**Si3N4 (P6_3/m): steering its mean nearest-neighbour distance with the biaxial strain in the (0001) plane**

At which biaxial strain in the (0001) plane does the mean nearest-neighbour distance of Si3N4 (P6_3/m) reach 1.7375 Å, to within 0.0010 Å? Calculations with PET-OMat-S in UPET answer the question. The available runs cover -1, -0.5, 0, +0.5 and +1 % and nothing in between.

We start at +0.5 % and obtain 1.7491 Å. The value so far is too high. Since stretching a crystal usually moves its atoms apart, the next setting to try is 0 %, which gives 1.7442 Å. A straight line through the last two runs reaches the target at about -0.68 %. The nearest available setting is -0.5 %, which gives 1.7379 Å. The value meets the target of 1.7375 Å within the tolerance. The search is complete after three runs.